So, for Rb2TaNbO6 (Pmm2): which pressure brings its band gap to 2.239 eV, to within 0.010 eV? We'll work it out with r2SCAN, using Quantum ESPRESSO. The runs are limited to 0, 5, 10 and 20 GPa, with nothing in between.

At 0 GPa, the result is 2.623 eV.

Too high on the first try, and that was at the end of the range, so there is nothing further in that direction. We go to 10 GPa, which comes out at 2.239 eV.

That's on target: 10 GPa gives 2.239 eV, and it took two runs in total.